### Finding the shear strain between [001] and [110] at which Zr2Fe (I4/mcm) reaches a target mean nearest-neighbour distance

The mean nearest-neighbour distance of Zr2Fe (I4/mcm) should come to 2.6700 Å, within 0.0010 Å. Calculations in VASP with r2SCAN show at which shear strain between [001] and [110] this happens. Runs are possible only at 0, +1.12, +2.25 and +3.38 %.

The first run, at +1.12 %, gives 2.6884 Å. That is too high. One run does not show which way to go, so a second run follows at +2.25 %. It gives 2.6795 Å. A linear estimate places the target at about +3.5 %. Since +3.38 % is the nearest available setting, the next run uses it and gives 2.6706 Å. That is within the tolerance. The search ends after three runs.

This table collects the runs described above and keeps their original order.

| strain (%) | mean nearest-neighbour distance (Å) |
|---|---|
| 1.12 | 2.6884 |
| 2.25 | 2.6795 |
| 3.38 | 2.6706 |